### Defect formation energy among magnesium vacancies

The task is to find a crystal with a defect formation energy of 4.6 eV, within 0.3 eV, among 12 magnesium vacancies. The defect formation energy of each candidate is computed separately with PET-OMat-S in UPET. From earlier calculations, the candidates have the following outward shift of the neighbours:

```
candidate    crystal structure                                                                   defect  mean outward shift of neighbours (Å)
Mg17Al6Tl6                  C2                               Mg vacancy (site 7 of 9), cell of 28 atoms                                 −0.18
MgZnGeO4            I2_12_12_1                                             Mg vacancy, cell of 27 atoms                                  0.12
Mg4CdS5                    R3m                               Mg vacancy (site 2 of 4), cell of 29 atoms                                  0.12
MgZn2O3                   P3m1  Mg vacancy, +0.75% biaxial strain in the (0001) plane, cell of 23 atoms                                  0.23
Mg2SnBr6                     –                                      Mg vacancy, sheet, cell of 26 atoms                                  0.27
SrMgSe2                   R-3m   Mg vacancy, −1.5% biaxial strain in the (0001) plane, cell of 27 atoms                                  0.10
Mg2ZnO3                   Pmmm                               Mg vacancy (site 1 of 3), cell of 47 atoms                                  0.14
MgCdTe2                   P3m1                                             Mg vacancy, cell of 35 atoms                                 −0.17
Mg8SeS7                   P3m1                               Mg vacancy (site 4 of 8), cell of 47 atoms                                  0.06
CaMg14Mn                  Amm2                               Mg vacancy (site 6 of 7), cell of 31 atoms                                 −0.02
Mg2Zn3Te4Se                R3m                              Mg vacancy (next to 4 Te), cell of 29 atoms                                 −0.26
MgNi3C                   Pm-3m                                             Mg vacancy, cell of 34 atoms                                 −0.03
```

In earlier results for magnesium vacancies, crystals with a larger outward shift of the neighbours mostly have a higher defect formation energy. This rule, which applies to magnesium vacancies, directs the search. Start with the Mg vacancy in Mg4CdS5. The result is 5.7 eV. This result is too high. A crystal with a smaller outward shift of the neighbours is tried next. That is the Mg vacancy in SrMgSe2, with an outward shift of the neighbours of 0.10 Å. It gives 4.5 eV. This crystal is the one sought, and the search ends.